Finding the biaxial strain in its plane at which the mean nearest-neighbour distance of CdI2 (single layer) is 2.944 Å, within 0.002 Å, took several LDA calculations in CP2K, which I describe below. Runs are possible only at -2, -1, 0, +1 and +2 %, so that is the set of settings to choose from.

The first run, at 0 %, gave 2.961 Å.

The value so far was too high, and since stretching a crystal usually moves its atoms apart, the next setting had to lie on the side that corrects this. I chose −2 %, which gave 2.944 Å. This run, at −2 %, gave 2.944 Å, which is close enough to 2.944 Å, and so two runs were enough.